For GaIn5P6 (P3m1), I need the biaxial strain in the (0001) plane that brings the strain normal to the plane to 0.445 %, within 0.090 %. The runs use PET-OMat-S in UPET 0.3.1. Runs are possible at -2, -1, +1 and +2 % only.

I begin with +1 % and get −0.448 %. The value so far is too low. Since a crystal that is stretched in a plane usually gets thinner across it, I moved to −1 %, which gave 0.492 %. This result is within the tolerance, so no further runs are needed.